The aim was a maximum zone-centre phonon frequency without LO shift of 859.09 cm⁻¹ for Zn4SiSnO8 (I-4), with a tolerance of 1.00 cm⁻¹, reached by varying the biaxial strain in the (110) plane. All runs were done in the unnamed plane-wave code at the PBEsol level. Runs were available for -1.5, -1, -0.5 and 0 %, and only for these.

The first run, at 0 %, gave 844.90 cm⁻¹.

Next came -0.5 %, which gave 850.90 cm⁻¹. It was chosen because the first run, made at an extreme setting, had given a value that was too low, leaving settings on one side only.

The straight line through the last two points crossed the target at about -1.18 %. At -1 %, the nearest setting, the result was 856.97 cm⁻¹.

Moving in the same direction, the next run was at -1.5 %, which gave 862.03 cm⁻¹.

For the target of 859.09 cm⁻¹, the search stopped at the neighbouring settings -1.5 % and -1 %, whose results lay on opposite sides of it and outside the tolerance. Of these, -1 % came closer, with 856.97 cm⁻¹. A straight-line estimate between the two gave about -1.21 %.

The runs described above are listed below in the order in which they were carried out.

```
strain (%)  max. phonon at Γ, no LO shift (cm⁻¹)
0                                         844.90
-0.5                                      850.90
-1                                        856.97
-1.5                                      862.03
```